For Al2O3 (R-3c), the strain along [11-20] under uniaxial stress yielding a volume per atom of 8.54 Å³ to within 0.01 Å³ is sought. HSE06 calculations with VASP are used for this purpose. The search was confined to the discrete settings -0.8, 0, +0.8 and +1.6 %.

At 0 %, a value of 8.47 Å³ is obtained.

+0.8 % was tried next, because the value so far was too low and stretching a crystal usually gives it more volume. It gave 8.51 Å³.

From a straight line through the two most recent results, the target is expected at about +1.40 %. At +1.6 %, the nearest available setting, 8.54 Å³ is obtained.

The result falls within the tolerance, and the search was terminated at this point.

The runs are summarized below in chronological order.

| strain (%) | volume per atom (Å³) |
|---|---|
| 0 | 8.47 |
| 0.8 | 8.51 |
| 1.6 | 8.54 |